The question is which of 15 films with (11-20) faces reaches an ionisation energy of 5.8 eV, within 0.1 eV. Each candidate is calculated in turn, with PBE in PySCF. Earlier calculations give the band gap of each candidate. The table lists them.

```
candidate         crystal structure                    film  band gap (eV)
Pb2SeS(11-20)                  R-3m                   8.6 Å           1.23
RbLaO2(11-20)                  R-3m                   3.8 Å           2.16
In2SbAs(11-20)                  R3m                   4.5 Å           1.27
Zn2TeSe(11-20)                 P3m1                   4.2 Å           2.68
In4BiSbP2(11-20)                  –  9 Å, Bi at the surface           0.81
SnPbTeS(11-20)                  R3m                   6.6 Å           0.45
AlInP2(11-20)                   R3m                   4.1 Å           2.16
Al2SbAs(11-20)                  R3m                   8.5 Å           0.94
AlInBiSb(11-20)                 R3m                   9.2 Å           0.67
SnGeSiC(11-20)                 P3m1                   3.8 Å           0.73
Ge2Sn3C(11-20)                 P3m1                   4.1 Å           0.40
BiSb(11-20)                     R3m                   6.7 Å           0.23
InAs(11-20)                wurtzite                   4.4 Å           1.83
In2AsP(11-20)                  P3m1                  10.7 Å           0.96
In2SbP(11-20)                     –  9 Å, Sb at the surface           0.86
```

Earlier results for films with (11-20) faces show a trend. Those with a larger band gap mostly have a higher ionisation energy. This guides the choice of candidates. The search starts with RbLaO2(11-20). Result: 3.3 eV. The last result is too low, so the search moves to a larger band gap. Zn2TeSe(11-20) (2.68 eV) gives 5.8 eV. The result is within the tolerance. This crystal is the answer. The search took two runs.